A density of 16.8 g/cm³, within 0.2 g/cm³, is the target for a search among 11 crystals that contain copper. Each candidate is calculated in turn with PBEsol in the unnamed plane-wave code.

Values of mean atomic mass, already known, are tabulated for the candidates below.

| candidate | structure | mean atomic mass (u) |
|---|---|---|
| In2CuAsS2 | I-4m2 | 72 |
| CuPS | Pnma | 42 |
| Cd8CuPt3 | Pm-3m | 129 |
| InCuTe2 | P-4m2 | 108 |
| VCu3 | P4/mmm | 60 |
| Al5CuWMo | P4/mmm | 60 |
| InCuO | Cmme | 65 |
| CaCu2P2 | I4/mmm | 46 |
| Ti2Al2Cu2PdPt | P-4m2 | 72 |
| CuPtIrRu | P3m1 | 138 |
| Ti3Cu2W | P4/mmm | 76 |

Among crystals that contain copper, a higher mean atomic mass has mostly gone with a higher density in earlier results. The choice of candidate is guided by this. Calculation of the first candidate, Cd8CuPt3, yields 10.3 g/cm³. With the result too low, CuPtIrRu is calculated next, as its mean atomic mass of 138 u is higher. The value obtained is 16.8 g/cm³. The target of 16.8 g/cm³ is met, so this is the crystal that was looked for.